The question here is which strain along [001] under uniaxial stress gives Sr2HfRuO6 (I4/m) a uniaxial stress of -3.427 GPa, to within 0.300 GPa. Calculations with MACE-MPA-0, run in MACE 0.3.16, are used to answer it. Within this protocol, a run can be made at each of -1.5, -0.75, +0.75 and +1.5 %, and at no setting outside this list.

Run 1 is made at +0.75 %. It gives 1.634 GPa.
Because more stretching needs more tensile stress, a result that is too high tells us which side to search next. The protocol takes -1.5 % and obtains -3.534 GPa.
This value satisfies the tolerance, so the protocol stops at this point.